At which biaxial strain in the (100) plane does the density of Ge2N2O (Imm2) reach 4.38 g/cm³, within 0.01 g/cm³? We answer this with a series of PBEsol calculations in VASP. Runs were possible at -1, 0, +1 and +2 % and at no other settings, which limits the question to these points.

We begin at -1 %, which yields 4.63 g/cm³. The value so far was too high. Because stretching a crystal usually lowers its density, the next run used 0 %, which gave 4.55 g/cm³. A straight line through the last two runs reaches the target at about +2.1 %. The nearest available setting is +2 %, which gives 4.38 g/cm³. The search ends at +2 %, where the result of 4.38 g/cm³ meets the target of 4.38 g/cm³, after three runs.